# Biaxial strain in the (0001) plane needed to reach a target density in TiSnSeS3 (P3m1)

Using PBE+D3(BJ) in the unnamed code, we determine at which biaxial strain in the (0001) plane the density of TiSnSeS3 (P3m1) comes to 4.37 g/cm³, within 0.01 g/cm³. Calculations are available only at the following settings: 0, +0.8, +1.6 and +2.4 %.

At 0 %, the starting point, the result is 4.47 g/cm³. Because stretching a crystal usually lowers its density, a result that is too high tells us which side to search on. The next run uses +1.6 % and gives 4.39 g/cm³.

The value came closer to the target but did not reach it, so the next run is at +2.4 %, further along. The result is 4.34 g/cm³. Between +1.6 % and +2.4 %, two adjacent settings, the computed value passes 4.37 g/cm³, but neither result is within the tolerance. +1.6 % is the closer one, with 4.39 g/cm³. Interpolating linearly, the target would be reached at about +1.92 %.